We seek the biaxial strain in the (0001) plane at which ZnSe (wurtzite) has a minimum direct gap of 2.010 eV. A deviation of 0.002 eV is accepted. The minimum direct gap is calculated with r2SCAN, using VASP. Before these calculations, all structures were relaxed with PBEsol. Only the settings -1, 0, +1 and +2 % can be computed. Values between them are not available.

The first run, at 0 %, gives 2.007 eV. The result lies too low. A single run cannot tell us the direction. A second run at −1 % gives 2.011 eV. This is within the tolerance. No further run is needed.